This workflow looks for the pressure that brings the volume per atom of SnSeS (P3m1) to 23.046 Å³, allowing a deviation of 0.040 Å³, and answers the question with LDA calculations in GPAW. The available settings are 0, 0.5, 1 and 1.5 GPa, and runs at any other setting are not possible.

The search begins at 1 GPa, where the calculation gives 22.404 Å³. The latest result is too low. The next setting is taken from the side indicated by the fact that pressure lowers the volume per atom, so the search proceeds to 0.5 GPa, where the value is 22.698 Å³. A straight line through the last two runs reaches the target at about -0.09 GPa. The nearest available setting is 0 GPa, which gives 23.046 Å³. The result is within the tolerance, so the workflow accepts it and stops the search.